Calculations at the LDA level in GPAW are used here to find, one by one, which of 14 crystals of space group Cm has a band gap of 1.445 eV, within 0.070 eV. These results rest on structures relaxed earlier with PBEsol. The mean atomic mass is already known for each candidate and is listed below.

| candidate | mean atomic mass (u) |
|---|---|
| Sn2TeS | 99 |
| AlInB6N8 | 20 |
| Mg3ZnCd2Se6 | 70 |
| Al6PN5 | 22 |
| Zn3SnO4 | 47 |
| Mg2ZnCdTe4 | 92 |
| Cs2Ge2I3Br3 | 103 |
| AlIn5As2P4 | 73 |
| GaAlSb2 | 85 |
| Sc2GaIn3N6 | 49 |
| Si3Ge3PbC | 65 |
| MgZnSe2 | 62 |
| Si2Sn | 58 |
| Ca2GeSn3O6 | 50 |

Guiding the choice is a rule from earlier results for crystals of space group Cm: as mean atomic mass rises, band gap mostly falls.

For the first candidate, Si3Ge3PbC, the band gap comes out at 0.000 eV.

Too low. Next is AlInB6N8, whose mean atomic mass of 20 u is lower, with a result of 1.903 eV.

Joining the last two results by a straight line gives a mean atomic mass of about 31 u. Al6PN5, with 22 u, is nearest among those left and yields 1.420 eV.

With this result the crystal that was looked for has been found.